Here we search for the share of Ge replaced by C that gives Si3Ge3N8 (Pm) a density of 3.69 g/cm³, within 0.05 g/cm³, using SevenNet-l3i5 in SevenNet. Keep in mind that runs can be done at 0, 33.3, 66.7 and 100 % and nowhere in between.

Start with 33.3 %: the result is 3.97 g/cm³. We are too high, and a single run says nothing about the direction. So we also run at 100 %, which gives 3.27 g/cm³. A linear estimate from the last two runs points to about 60 %, so we run at 66.7 %, the closest setting, and get 3.67 g/cm³. That is close enough to the target of 3.69 g/cm³, and we are done after three runs.